At which biaxial strain in the (11-20) plane does the minimum optical phonon frequency of Ir (hcp) reach 108.99 cm⁻¹, within 1.00 cm⁻¹? We answer this with calculations using r2SCAN in the unnamed code. Runs can be done at 0, +1.2, +2.4 and +3.6 %, and at no other setting.

We start at 0 %. The result is 124.45 cm⁻¹. The result of the first run, made at the edge of the range of settings, was above the target. This leaves settings on one side only. Of these, +1.2 % is run next, with the result 116.93 cm⁻¹. The linear estimate from the last two runs is about +2.5 %. At +2.4 %, the nearest available setting, the result is 108.49 cm⁻¹. This lies within the tolerance around the target, and the search is complete after three runs.